At which pressure does the density of Sr2HfSnO6 (Fm-3m) come to 6.885 g/cm³, within 0.010 g/cm³? This is answered by PBE calculations carried out in the unnamed plane-wave code. Calculations can be carried out only at 0, 2, 4 and 6 GPa.

The calculation at 2 GPa yields 6.804 g/cm³.

It is known that pressure raises the density. With the current value too low, 6 GPa was therefore chosen next, and 6.966 g/cm³ was obtained.

From a straight line through the last two results, the target is expected at about 4.0 GPa. The run at 4 GPa, the nearest possible, gives 6.887 g/cm³.

With this, 6.885 g/cm³ is matched within the tolerance after three runs, and the search is closed.